Here we have 13 films that contain oxygen. We want one whose ionisation energy is 6.5 eV, give or take 0.1 eV. The runs use PBE in GPAW, one candidate at a time. Below is the mean nearest-neighbour distance of each candidate, as found in earlier calculations.

| candidate | crystal structure | film | mean nearest-neighbour distance (Å) |
|---|---|---|---|
| SiO2(001) | rutile | 6.7 Å | 1.7261 |
| SiGeO4(010) | Cmmm | 15.5 Å | 1.8225 |
| Sr2ZrHfO6(001) | P2_1/c | 8.8 Å | 2.1216 |
| LaTiTaO6(11-20) | P312 | 10.5 Å | 1.9670 |
| ZrO2(001) | I4_1/amd | 8.1 Å | 2.0781 |
| MgGeO3(001) | C2/c | 7.7 Å | 1.8083 |
| HfO2(100) | P4_2/nmc | 10.8 Å | 2.0446 |
| In2Ge2O7(110) | C2/m | 10.6 Å | 1.8564 |
| TiO2(001) | Pnma | 9.1 Å | 1.8621 |
| CsNa2BO3(100) | Pmmn | 11.7 Å | 1.8757 |
| InCu3O2(100) | P2 | 4.6 Å | 1.9314 |
| Rh2O3(0001) | R-3c | 7.0 Å | 1.9936 |
| ZnO(001) | rock salt | 10.8 Å | 2.1497 |

Earlier results hold a useful hint for films that contain oxygen. Those with a larger mean nearest-neighbour distance tend to have a lower ionisation energy. So the mean nearest-neighbour distance guides the search.

First we calculate SiGeO4(010). Its ionisation energy is 7.7 eV. The result is too high. A crystal with a larger mean nearest-neighbour distance should help. We choose InCu3O2(100), at 1.9314 Å, and get 4.4 eV. Linear estimate puts the mean nearest-neighbour distance at about 1.8621 Å, so TiO2(001) (1.8621 Å) is next. It gives 6.6 eV. That is close enough. TiO2(001) gives 6.6 eV, which matches the target of 6.5 eV.